Among 10 single layers, we want one with an electron affinity of 1.66 eV, accepting a deviation of up to 0.10 eV. The candidates are run one by one with PBE in GPAW 26.7.0 with local orbitals. The crystal structures were relaxed beforehand with PBEsol, a different method from the one used for these values.

Previous calculations supply the band gap of each candidate. They are summarised in the following table.

```
candidate    band gap (eV)
ZrHfSeS3              0.68
MgTiO3                3.45
TaHgSeS2              1.63
ZrHf2SeS5             0.82
HgPSeS2               1.75
GeSiO3                4.48
BiSbTeSe2             0.91
Hf2Se3S               0.44
BiSb3Te2Se4           0.89
ZrHf2Se4S2            0.45
```

We let earlier results guide the search. For single layers, those with a larger band gap have mostly shown a smaller electron affinity.

The first candidate is ZrHfSeS3, and its electron affinity comes out as 5.32 eV.

Since the value is too high, we picked GeSiO3, which has a larger band gap of 4.48 eV. The result is 1.27 eV.

The target lies higher, so we went to a crystal with a smaller band gap: MgTiO3, at 3.45 eV, which gives 1.70 eV.

The result lies close enough to 1.66 eV, which makes this crystal the one we wanted. The search ended after three runs.